Which of 14 crystals of four elements gives a minimum direct gap of 3.432 eV? We accept results within 0.100 eV. Calculations use RPBE in SIESTA 5.4.2, one candidate at a time. We already have formation energies for all candidates from earlier calculations. They are listed below.

| candidate | formation energy (eV/atom) |
|---|---|
| ScAlCu2O4 (P-3m1) | -2.04 |
| RbLaSn2O6 (P4/mmm) | -2.00 |
| MgZnCd2O4 (Pm) | -1.58 |
| La3Ti2N3O4 (Immm) | -2.48 |
| Sc4ZnCdO8 (F-43m) | -2.82 |
| La2InBiO6 (P-6m2) | -2.30 |
| Li2TaNbO6 (R3) | -2.57 |
| BaSrZr2O6 (Amm2) | -3.31 |
| Zn3Be3Se5S (P3m1) | -0.68 |
| AlGaInN3 (Imm2) | -0.17 |
| Sr2TiSnO6 (P4/mmm) | -2.62 |
| La3Sn2N3O4 (Immm) | -1.55 |
| LaSc2BiO6 (R32) | -2.81 |
| Ba2LaNbO6 (C2/m) | -2.99 |

We pick candidates using earlier results for crystals of four elements. In that group, a higher formation energy mostly means a smaller minimum direct gap.

For La3Sn2N3O4, the first candidate, we get 1.264 eV. Below target. The next choice is BaSrZr2O6, with a lower formation energy of -3.31 eV/atom. Its result is 3.494 eV. This is the crystal the search was after. It took two runs to find it.